## Screening crystals that contain lutetium for a target mean nearest-neighbour distance

In this protocol the mean nearest-neighbour distance of 11 crystals that contain lutetium is calculated one crystal after the other with PET-OMat-S in UPET until one of them reaches 2.814 Å within 0.030 Å.

For every candidate the mean atomic mass is known in advance, and it is given in the table below.

```
candidate           mean atomic mass (u)
LuZrPt4 (F-43m)                   174.42
Lu2Ga8Fe (P4/mmm)                  87.60
LuS2 (P4/nmm)                      79.70
Ba2LuNbO6 (Fm-3m)                  63.85
LuMnIn2Ni4 (R-3m)                  86.79
LuTe (rock salt)                  151.28
Lu2GeTe (I-42d)                   137.54
Lu5Y2GaN8 (P4/mmm)                 77.15
Cs2LuAuI6 (P4/mmm)                139.92
LuAlO3 (P6_3/mmc)                  49.99
LuW6Sn6 (P6/mmm)                  153.10
```

In earlier results for crystals that contain lutetium, those with a higher mean atomic mass have mostly shown a larger mean nearest-neighbour distance too, and the selection of candidates relies on this.

The search starts with Lu2Ga8Fe, whose mean nearest-neighbour distance is calculated to be 2.740 Å. To raise the value toward the target, a crystal with a higher mean atomic mass is chosen next: Lu2GeTe, at 137.54 u, which gives 2.795 Å. With this value inside the tolerance, the crystal sought has been found, and the search ends after two runs.